Which of the crystals of space group P3m1 has the Young's modulus we are after

To find which of 9 crystals of space group P3m1 reaches a Young's modulus of 293 GPa (within 5 GPa), I calculated candidates one after the other using r2SCAN+rVV10 in the unnamed code.

The table below collects the mean nearest-neighbour distance of the candidates from earlier calculations.

| candidate | mean nearest-neighbour distance (Å) |
|---|---|
| ScInGe2S5 | 2.5260 |
| GaIn3Se3S | 2.5696 |
| PbBr2 | 3.0414 |
| SnSeS | 2.6298 |
| PbI2 | 3.2358 |
| AlGa5N6 | 1.9264 |
| Cd2AsI | 2.6665 |
| GaAlP2 | 2.3592 |
| Sn3TeSeS | 2.9193 |

For crystals of space group P3m1, previous results suggest that the mean nearest-neighbour distance and the Young's modulus mostly move in opposite directions. Candidates with a larger mean nearest-neighbour distance should therefore have a lower Young's modulus, and I chose on that basis. First up was Sn3TeSeS, with a result of 46 GPa. With the result too low, AlGa5N6 came next because of its smaller mean nearest-neighbour distance (1.9264 Å). It gave 293 GPa. Since this is within the tolerance, this crystal is the answer, found after two runs.